# Finding the biaxial strain in the (0001) plane that gives Ba2LaTaO6 (R-3) a chosen effective electron mass

The question is at which biaxial strain in the (0001) plane the effective electron mass of Ba2LaTaO6 (R-3) reaches 0.678 mₑ, within 0.006 mₑ. Calculations with PBE in SIESTA answer it. Runs are available only at the following settings: 0, +1.5, +3 and +4.5 %.

The first run, at 0 %, gives 0.803 mₑ. The opening run used the extreme setting at one end. Its value lay above the target. The remaining candidates all lie on one side of it. Of these, +3 % comes next. It yields 0.713 mₑ.

By a linear estimate, the target lies near +4.2 %. The next run uses +4.5 %, which is nearest. It gives 0.680 mₑ. The tolerance is met. The search is complete after three runs.